**MnCoPdPt (Pmm2): finding the strain along [100] under uniaxial stress that gives a chosen volume per atom**

The task is to find the strain along [100] under uniaxial stress that gives MnCoPdPt (Pmm2) a volume per atom of 13.98 Å³, to within 0.01 Å³. The volume per atom is calculated with PET-OMat-S in UPET. The available runs are limited to -1.5, -1, -0.5 and 0 %.

The search starts at 0 %, where the value is 14.08 Å³. At this stage the value is too high. Because stretching a crystal usually gives it more volume, the search moves to −0.5 %. The result is 14.05 Å³. A linear estimate from the last two runs puts the target near −1.67 %. We run at −1.5 %, the closest available setting, and obtain 13.98 Å³. This value is close enough to the target of 13.98 Å³. No further run is needed.